The task is to find, among 12 crystals that contain rubidium, one with a Young's modulus of 189.2 GPa, give or take 7.0 GPa. Each candidate is calculated in turn with SevenNet-l3i5+D3(BJ) in SevenNet. Each candidate's volume per atom is already known from past calculations. The table gathers them in one place.

| candidate | volume per atom (Å³) |
|---|---|
| RbK2Ta3B2O12 (Amm2) | 13.405 |
| RbN3 (P4/mmm) | 19.558 |
| Rb3Cr2Cl9 (P6_3/mmc) | 26.643 |
| Rb3W2Cl9 (P6_3/mmc) | 26.718 |
| RbLiBrCl (R3m) | 26.447 |
| Rb3Mo2Cl9 (P6_3/mmc) | 27.237 |
| RbHf2AlS4O2 (Cmmm) | 20.417 |
| Rb3Ta3B2O12 (P-62m) | 13.582 |
| RbNaTa2O6 (P4/mmm) | 12.858 |
| RbHf2AlS6 (P4/mmm) | 24.876 |
| Cs3Rb5O4 (Cm) | 32.917 |
| RbInH8N4 (P4/n) | 11.138 |

Past calculations on crystals that contain rubidium point to a trend. A larger volume per atom mostly comes with a lower Young's modulus. This guides the choice of candidates.

1. First up is RbLiBrCl, with a result of 18.6 GPa.
2. The result falls short. We turn to a crystal with a smaller volume per atom: RbNaTa2O6, at 12.858 Å³. Its result is 265.4 GPa.
3. Drawing a straight line through the last two results suggests a volume per atom of about 17.054 Å³. Next is RbN3, which comes nearest with 19.558 Å³. It returns 18.6 GPa.
4. The last two results define a straight line. It reaches the target at a volume per atom of roughly 14.927 Å³. Rb3Ta3B2O12, at 13.582 Å³, is the nearest candidate left, and it gives 189.6 GPa.

That makes this crystal the answer. It took four runs to find it.